Search over biaxial strain in the (001) plane for a set band gap in ZrHfGe2O8 (I-4)

Calculations with HSE06@PBE, run in GPAW, are used to find the biaxial strain in the (001) plane at which ZrHfGe2O8 (I-4) has a band gap of 5.78 eV to within 0.03 eV. Before the calculations, the structures were relaxed using PBE. Calculations are restricted to -2, -1, 0, +1 and +2 %, with no values in between.

The search starts at -1 %, which gives 6.01 eV. As the value is too high and the direction is not yet known, the next run is at 0 %. It yields 5.89 eV.

By a linear estimate the target lies at about +0.9 %. The nearest setting is +1 %, and it returns 5.78 eV. The result is close enough to the target, and no further runs are needed.